**Matching a prescribed substitution energy within a set of point defects in crystals that contain aluminium**

Aim: a crystal among 15 point defects in crystals that contain aluminium with a substitution energy of 3.668 eV, within 0.200 eV. Method: SevenNet-l3i5+D3(BJ) in SevenNet, one candidate at a time. The table below lists the distance to the site's neighbours of each candidate, taken from earlier calculations.

| candidate | crystal structure | defect | mean distance to neighbours (Å) |
|---|---|---|---|
| Al4In3As4P3 | R3m | Ge-doped, cell of 56 atoms | 2.545 |
| Al4Se3S | P3m1 | As-doped, cell of 32 atoms | 2.425 |
| AlPS4 | P222 | Br-doped, cell of 24 atoms | 2.693 |
| La2YAlO6 | R-3 | Ca-doped, cell of 40 atoms | 2.268 |
| ScAlO3 | R32 | Zn-doped, cell of 40 atoms | 2.136 |
| Al2O3 | C2/m | Ga-doped, cell of 30 atoms | 2.003 |
| AlInO3 | R32 | Pb-doped, cell of 40 atoms | 2.296 |
| BaAl2Si2O8 | P-3 | Ge-doped, cell of 39 atoms | 1.751 |
| TaAlFe2 | Heusler | Mn-doped, cell of 32 atoms | 2.543 |
| Al5As3P2 | R3m | Si-doped, cell of 30 atoms | 2.348 |
| AlClO | Pmmn | F-doped, cell of 24 atoms | 2.199 |
| Al4TeSeS2 | P3m1 | Cl-doped, cell of 32 atoms | 2.504 |
| Al2In5P7 | R3m | Hg-doped, cell of 42 atoms | 2.567 |
| GaAl3N4 | Pm-3m | C-doped, cell of 32 atoms | 2.024 |
| Sc3Al2N5 | R-3m | S-doped, cell of 40 atoms | 2.323 |

In earlier results for point defects in crystals that contain aluminium, the ones with a larger distance to the site's neighbours have mostly shown a lower substitution energy. This guides which candidate I try next.

I begin with Cl-doped Al4TeSeS2 and obtain a substitution energy of 0.139 eV. The value is below the target. I move to Ga-doped Al2O3, whose distance to the site's neighbours is smaller (2.003 Å), and obtain 3.072 eV. Too low. The next candidate has a smaller distance to the site's neighbours: Ge-doped BaAl2Si2O8 (1.751 Å). The result is 3.671 eV. This is the crystal sought. The search is complete.